Search for the biaxial strain in the (0001) plane that gives GaBP2 (P3m1) a target density

The biaxial strain in the (0001) plane is to be found at which GaBP2 (P3m1) has a density of 3.80 g/cm³, within 0.01 g/cm³. Calculations are done with PBEsol in VASP. No settings other than -2, -1, 0, +1 and +2 % are available for runs.

The first run is made at −2 %. Result: 3.94 g/cm³. The value so far is too high. Since stretching a crystal usually lowers its density, 0 % was run next. It gave 3.80 g/cm³. This is within the tolerance of the target, and the search ends.